# Finding a crystal with a wanted ionisation energy among films with (110) faces

This search goes through 8 films with (110) faces to find one with an ionisation energy of 4.63 eV, within 0.05 eV. The ionisation energy is calculated with PBEsol in GPAW, one candidate at a time. The table below collects the band gap for all candidates, known from earlier calculations.

```json
[
  {"candidate": "MgSe(110)", "crystal structure": "zinc blende", "film": "10.5 Å", "band gap (eV)": 2.68},
  {"candidate": "Y2Si2O7(110)", "crystal structure": "C2/m", "film": "5.4 Å", "band gap (eV)": 3.75},
  {"candidate": "GeSnSeS(110)", "crystal structure": "Pmc2_1", "film": "11.7 Å", "band gap (eV)": 0.80},
  {"candidate": "AlAs(110)", "crystal structure": "zinc blende", "film": "16.1 Å", "band gap (eV)": 0.91},
  {"candidate": "AlGaInAs3(110)", "crystal structure": "C222_1", "film": "11.0 Å", "band gap (eV)": 0.36},
  {"candidate": "Zn2CdO3(110)", "crystal structure": "Cmc2_1", "film": "10.1 Å", "band gap (eV)": 0.76},
  {"candidate": "TlBr(110)", "crystal structure": "rock salt", "film": "4.6 Å", "band gap (eV)": 3.37},
  {"candidate": "MgZnSe2(110)", "crystal structure": "I-42d", "film": "4.1 Å", "band gap (eV)": 2.73}
]
```

Since earlier results for films with (110) faces show that a larger band gap mostly comes with a higher ionisation energy, the band gap gives us a hint about where to look.

Starting with GeSnSeS(110), the calculation yields 4.89 eV.

The value lies above the target. A crystal with a smaller band gap is therefore next: AlGaInAs3(110), whose band gap is 0.36 eV. It gives 4.60 eV.

This crystal matches the target, which ends the search after two runs.